Target minimum direct gap of AlH3 (R-3c): scan over pressure

This search looked for the pressure at which AlH3 (R-3c) had a minimum direct gap of 2.68 eV, within 0.03 eV. All runs used WC in Elk 10.4.9. Before these calculations, the structures were relaxed with PBE. Runs could be carried out only at 0, 1.5, 3 and 4.5 GPa.

The first run, at 1.5 GPa, gave 2.48 eV. The value was below the target. Since a single run gave no direction, we tried 3 GPa next, which gave 2.70 eV. This was within the tolerance, and the search ended there. Interpolating between the runs, exactly 2.68 eV would have been reached at about 2.86 GPa.